Screening films with (11-20) faces by electron affinity

The task was to find, among 12 films with (11-20) faces, one whose electron affinity was 4.1 eV within 0.1 eV. Candidates were calculated one at a time with PBEsol in GPAW. Earlier calculations had given the band gap for every candidate, as listed below.

```
candidate         crystal structure   film  band gap (eV)
Si2GeSnC2(11-20)               P3m1  5.2 Å            0.0
HgCdSe2(11-20)                 P3m1  6.5 Å            1.4
BeGeAs2(11-20)                 P3m1  3.8 Å            1.4
NaSbTeSe(11-20)                 R3m  6.3 Å            0.6
Al3As2P(11-20)                 P3m1  7.9 Å            1.1
Si2GeC(11-20)                P6_3mc  8.6 Å            0.2
MgZnS2(11-20)                   R3m  7.8 Å            2.8
CaAlCuSb2(11-20)               P3m1  4.4 Å            1.2
NaInSe2(11-20)                 R-3m  5.9 Å            1.0
AlBN2(11-20)                    R3m  4.3 Å            1.0
Ga5Sb3As2(11-20)                R3m  4.2 Å            1.1
MgCdTe2(11-20)                 P3m1  9.2 Å            2.1
```

Among films with (11-20) faces, earlier results had shown that the electron affinity was mostly smaller where the band gap was larger. We used this to pick candidates.

First, CaAlCuSb2(11-20) was calculated and gave 3.4 eV. To bring the value up, we picked Si2GeSnC2(11-20), with a smaller band gap of 0.0 eV, and obtained 4.5 eV. A linear estimate from the last two results gave a band gap of about 0.4 eV. The closest remaining candidate was NaSbTeSe(11-20) (0.6 eV), which gave 4.0 eV. That matched the target of 4.1 eV, so the search stopped after three runs.